The question here is at which share of Si replaced by Ge the formation energy of Si5SnN8 (Pm) reaches −0.5223 eV/atom, within 0.0400 eV/atom, and we answer it with LDA calculations in CP2K. We're limited here, because the only settings available for a run are 0, 40, 60, 80 and 100 %.

Our opening run at 60 % yields −0.6832 eV/atom. That is too low, and from a single run we can't tell which way to move, so the second run goes at 80 %. It gives −0.5008 eV/atom. That is within the tolerance of the target, so the search stops here.